# On the strain along [0001] under uniaxial stress required for a chosen mean nearest-neighbour distance in Al3Ni (R-3m)

The aim is to find the strain along [0001] under uniaxial stress at which Al3Ni (R-3m) has a mean nearest-neighbour distance of 2.553 Å, to within 0.001 Å. Each run uses PBE in VASP 6.6.1. Calculations are available only at -0.75, 0, +0.75 and +1.5 %.

The first run, at +1.5 %, gives 2.569 Å. The value so far is too high. Since stretching a crystal usually moves its atoms apart, the next setting is +0.75 %. It gives 2.561 Å.

A straight line through the last two runs reaches the target at about 0.00 %. The nearest available setting is 0 %, which gives 2.553 Å. With the target at 2.553 Å, the result falls within the tolerance. The search therefore stops.